The question was at which biaxial strain in the (001) plane the volume per atom of Ge3Sn (P2_1/m) reached 25.56 Å³, within 0.06 Å³. It was answered with r2SCAN calculations in GPAW. Runs were available for -0.8, 0, +0.8 and +1.6 %, and only for these.

A first run was made at -0.8 %. It gave 25.44 Å³.
The result up to this point was too low, and stretching a crystal usually gives it more volume. The search accordingly moved to 0 %, where the value was 25.75 Å³.
For the target of 25.56 Å³, the search stopped at the neighbouring settings -0.8 % and 0 %, whose results lay on opposite sides of it and outside the tolerance. Of these, -0.8 % came closer, with 25.44 Å³. A straight-line estimate between the two gave about -0.49 %.